Finding the pressure at which Ge5TeSe4 (C2/m) reaches a given lattice parameter b

A value of the pressure is looked for at which the lattice parameter b of Ge5TeSe4 (C2/m) lies within 0.002 Å of 4.029 Å. The calculations are done in UPET 0.3.1 with PET-OMat-S. The choice of settings is limited, since a run can be set up only at 0, 0.5, 1, 1.5 and 2 GPa.

To begin with, a calculation is made at 0 GPa. It gives 4.054 Å.

The result obtained so far is too high. This can be corrected by using the fact that pressure usually shortens the lattice parameters. On that basis 0.5 GPa is chosen, giving 4.042 Å.

By a linear estimate through the last two points, about 1.04 GPa would be needed. The run is therefore made at 1 GPa, the nearest available setting, and gives 4.030 Å.

The result is close enough to the target, 4.029 Å, and no further runs are needed. In total, three runs were made.

The runs are collected in the following table in the order in which they were carried out.

| pressure (GPa) | b (Å) |
|---|---|
| 0 | 4.054 |
| 0.5 | 4.042 |
| 1 | 4.030 |